**Screening crystals that contain arsenic for a target minimum optical phonon frequency**

The task was to identify which of 15 crystals that contain arsenic has a minimum optical phonon frequency of 67 cm⁻¹ within 2 cm⁻¹. The minimum optical phonon frequency was computed successively for individual candidates with r2SCAN in GPAW. For each candidate, the volume per atom is already available from earlier calculations and is given in the table below.

```
candidate   structure  volume per atom (Å³)
ZnSnAsP          Pmm2                23.764
Si3As4          P-43m                21.652
GaAlAs2           R3m                22.927
B4SbAsP2         Pmm2                13.602
AlInSbAs         Pmm2                28.604
Al4As3P         P-4m2                22.324
WAs            I4_1md                16.255
Al2GaAs3         P3m1                22.930
ScAlAs2          P3m1                25.690
ZnSnAs2         I-42d                25.168
GaIn2Sb2As       Imm2                30.535
In2AsP           P3m1                27.022
CaCuAs       P6_3/mmc                19.965
Al4As3P         P-43m                22.332
Al2AsP           P3m1                21.741
```

For crystals that contain arsenic, earlier results indicate that the minimum optical phonon frequency is mostly lower where the volume per atom is larger. The search made use of this relation. The first candidate, CaCuAs, gives a minimum optical phonon frequency of 80 cm⁻¹. With the value above the target, the search moved to Al4As3P (P-4m2), a crystal with a larger volume per atom (22.324 Å³), which gives 90 cm⁻¹. The result for Al4As3P (P-4m2) runs counter to the rule of thumb, and the volume per atom therefore cannot be the only consideration. Since the result is too high, ScAlAs2, whose volume per atom is larger at 25.690 Å³, was calculated next, giving 56 cm⁻¹. A straight line through the two most recent results meets the target at a volume per atom near 24.601 Å³. The nearest remaining candidate, ZnSnAs2 with 25.168 Å³, gives 67 cm⁻¹. This agrees with the target of 67 cm⁻¹ within the tolerance, so this crystal is the one sought, identified after four runs.